The question is which biaxial strain in the (100) plane brings the minimum optical phonon frequency of Ca2SiO4 (I4/mmm) to 190.24 cm⁻¹, within 0.80 cm⁻¹. Each run uses BEEF-vdW in VASP 6.6.1. Only the settings -1, 0, +1 and +2 % are available for runs.

The search starts at +2 % and gets 174.55 cm⁻¹. The first run sat at the edge of the settings and fell short. Only one side is left to try. +1 % comes next and yields 182.92 cm⁻¹. On a straight line through the last two points, the target lies at about +0.1 %. A run at the nearest setting, 0 %, gives 185.18 cm⁻¹. The last step went the right way but not far enough. At −1 %, further on, the result is 189.88 cm⁻¹. With 189.88 cm⁻¹ at −1 %, the target of 190.24 cm⁻¹ is met after four runs.

Every run described, listed in order:

```
strain (%)  min. optical phonon at Γ (cm⁻¹)
2                                    174.55
1                                    182.92
0                                    185.18
−1                                   189.88
```